Selection of a crystal by ionisation energy from films with (100) faces

Target: an ionisation energy of 7.03 eV, within 0.10 eV, among 11 films with (100) faces. Each candidate is calculated in turn with PBE in CP2K.

Each candidate's mean nearest-neighbour distance, as obtained in earlier calculations, is given in the table.

| candidate | crystal structure | film | mean nearest-neighbour distance (Å) |
|---|---|---|---|
| AlIn2Cu3SeO5(100) | – | 14 Å, Se at the surface | 1.9643 |
| TiO2(100) | P4_2/mnm | 7.0 Å | 1.8813 |
| NbGaO4(100) | Cmmm | 9.8 Å | 1.9212 |
| CaTa2O6(100) | P4_2/mnm | 9.8 Å | 1.9521 |
| SrAgSeF(100) | P4/nmm | 10.5 Å | 2.5728 |
| K5Br2Cl3(100) | C2/m | 19.9 Å | 3.1427 |
| ZrHfO4(100) | Cmmm | 10.2 Å | 2.0206 |
| AlIn2Cu3O6(100) | – | 14 Å, O at the surface | 1.8990 |
| ScTaO4(100) | Cmmm | 13.4 Å | 1.9185 |
| HfO2(100) | Pca2_1 | 10.5 Å | 1.9999 |
| SiGeO4(100) | P-42_1m | 4.4 Å | 1.6829 |

Among films with (100) faces, a larger mean nearest-neighbour distance has mostly gone with a lower ionisation energy in earlier results. The search uses this as a guide.

1. First, SiGeO4(100) is calculated: 8.04 eV.
2. To lower the result, ZrHfO4(100) is chosen for its larger mean nearest-neighbour distance of 2.0206 Å. It gives 7.06 eV.

The result is within tolerance, and the search ends with this crystal after two runs.